Which biaxial strain in the (100) plane gives SnO (Pmn2_1) a band gap of 1.360 eV, to a tolerance of 0.006 eV? Runs with rev-vdW-DF2 in VASP settle the question. The available runs are limited to the settings -1.5, -1, -0.5 and 0 %.

The initial run is made at 0 % and gives 1.435 eV. At the extreme setting used first, the value was too high. This leaves only the settings on one side to be tried. The run at -1 % gives 1.378 eV. A straight line through the last two runs reaches the target at about -1.32 %. The nearest available setting, -1.5 %, gives 1.350 eV. The search ends without a setting within the tolerance. Neighbouring settings -1.5 % and -1 % give results on either side of 1.360 eV. Of these, -1.5 % is closer, with 1.350 eV. Interpolating linearly places the target at about -1.32 %.